We wish to determine the biaxial strain in the (110) plane for which MgIn4HgS8 (F-43m) has a mean nearest-neighbour distance of 2.570 Å, allowing a tolerance of 0.003 Å. Each trial is a calculation with r2SCAN, carried out in the unnamed code. The search is restricted to the settings at which runs can be performed, namely 0, +1.5, +3 and +4.5 %.

We begin at +1.5 %, which yields 2.563 Å. We know from physics that stretching a crystal usually moves its atoms apart. With the present value too low, the appropriate next setting is +4.5 %, and the calculation there gives 2.598 Å. The target lies between the results at +1.5 % and +4.5 %. We therefore try +3 %, which lies between them, and obtain 2.580 Å. Between the neighbouring settings +1.5 % and +3 % the result passes through the target value 2.570 Å, but neither setting brings it within the tolerance. The best available choice is +1.5 %, which gives 2.563 Å. A linear estimate between the two results places the target near +2.1 %.

All of the runs described so far are summarised below in the order of their execution.

\begin{tabular}{lr}
\hline
strain (\%) & mean nearest-neighbour distance (Å) \\
\hline
1.5 & 2.563 \\
4.5 & 2.598 \\
3 & 2.580 \\
\hline
\end{tabular}